Selecting from crystals of space group P-6m2 that contain tellurium by density of states near the Fermi level

Among 9 crystals of space group P-6m2 that contain tellurium, one with a density of states near the Fermi level of 0.291 states/eV per atom (tolerance 0.020 states/eV per atom) is sought. Candidates are calculated one after the other with rVV10 in VASP 6.6.1. The following table lists the volume per atom of each candidate, taken from earlier calculations.

```
candidate   volume per atom (Å³)
ZrMoTe4                    29.11
TiWTe2S2                   22.53
ZrNbTe2S2                  24.35
ZrSnTe2S2                  27.13
TaMnTe2Se2                 24.64
ZrVTe2S2                   23.05
TaFeTe2Se2                 23.87
NbWTe4                     27.50
TiTeS                      23.45
```

The choice of candidates is guided by earlier results for crystals of space group P-6m2 that contain tellurium, in which a larger volume per atom mostly came with a lower density of states near the Fermi level. For TiWTe2S2, the first crystal calculated, the result is 0.689 states/eV per atom. This is too high, so a crystal with a larger volume per atom is next: NbWTe4, whose volume per atom is 27.50 Å³. It gives 0.574 states/eV per atom. Since the value is too high, the next candidate is ZrMoTe4, with a larger volume per atom of 29.11 Å³. Its result is 0.293 states/eV per atom. This is the crystal that was looked for, so the search ends here.